Using PBEsol+D3(BJ) in GPAW, we calculate the effective hole mass of 14 crystals that contain sulfur one by one until one reaches 0.17 mₑ, within 0.04 mₑ. The crystal structures were relaxed beforehand with r2SCAN+D3(BJ), a different method from the one used for the values here. The following table collects the minimum direct gap of the candidates from earlier calculations.

```
candidate,structure,minimum direct gap (eV)
Ga4Se3S,P3m1,1.0
Sn3Se4S2,P3m1,1.0
Bi3SbTe4S2,Cm,0.3
GaInS2,P6_3mc,1.0
SiSeS,P3m1,1.5
GeSn2Se5S,Cm,0.5
GaIn3S4,P3m1,0.7
Ga8Te2Se3S3,Cm,0.9
Ga4Se3S,Cm,1.0
Zn3Bi2S2Cl8,C2/m,2.7
In8Te2Se3S3,Cm,0.4
SnS2,CdI2 type,1.8
Al8Te2Se3S3,Cm,1.2
GaSb3Te2SeS3,Cm,0.5
```

To choose among the candidates, we use what earlier results for crystals that contain sulfur show: a larger minimum direct gap mostly comes with a larger effective hole mass.

1. The first calculation, for Ga8Te2Se3S3, gives an effective hole mass of 0.34 mₑ.
2. The value is too high. A smaller minimum direct gap should help, so GaIn3S4 (0.7 eV) is next. Its result is 0.29 mₑ.
3. Since the result lies above the target, we turn to a crystal with a smaller minimum direct gap. This is GeSn2Se5S, at 0.5 eV, and it gives 0.93 mₑ.
4. The result for GeSn2Se5S moved away from the target, against the rule of thumb, so the minimum direct gap is not all that counts. The search continues. Since the result lies above the target, we turn to a crystal with a smaller minimum direct gap. This is Bi3SbTe4S2, at 0.3 eV, and it gives 0.18 mₑ.

With this result the search is complete, and this is the crystal that was looked for.